Our aim is a crystal with a volume per atom of 14.960 Å³, within 0.200 Å³, among 8 crystals that contain nitrogen. We calculate candidates one after the other with r2SCAN in VASP 6.6.1.

We already know the mean atomic mass of all candidates, as the following table shows.

| candidate | structure | mean atomic mass (u) |
|---|---|---|
| YSc2Al2N5 | C2/m | 30 |
| TaNbCN | Pmm2 | 75 |
| Ga3AsPN | Imm2 | 55 |
| B13N2 | R-3m | 11 |
| Zr3Ge3N8 | P-6 | 43 |
| Ti2CN | P3m1 | 30 |
| Ta2Nb2VMoN6 | P-6 | 65 |
| Zr2V2C3N | R-3m | 42 |

For crystals that contain nitrogen, earlier results show that the volume per atom mostly rises with the mean atomic mass, with a higher mean atomic mass giving a larger volume per atom. This steers the search. We start with Ga3AsPN, which gives 17.662 Å³. The last value lies above the target, so the next candidate needs a lower mean atomic mass. We choose Zr2V2C3N (42 u), which gives 10.868 Å³. The linear estimate through the last two points is a mean atomic mass of 50 u. The nearest candidate still open is Zr3Ge3N8, with 43 u. The result is 14.832 Å³. With this result the crystal matches 14.960 Å³, and the search stops after three runs.